Target for GaSb (zinc blende): mean nearest-neighbour distance of 2.544 Å, tolerance 0.020 Å. The setting varied is share of Sb replaced by P. Calculations use PET-OMat-S in UPET 0.3.1. The grid of settings is fixed at 0, 25, 50, 75 and 100 %, so every run has to use one of these.

The starting run, at 75 %, yields 2.445 Å. Below target. One run does not show which way to go, so 50 % is tried next: 2.498 Å. Straight-line estimate: 28 %. Next run at 25 %, the nearest available, returns 2.543 Å. This result is close enough to 2.544 Å, and the search ends.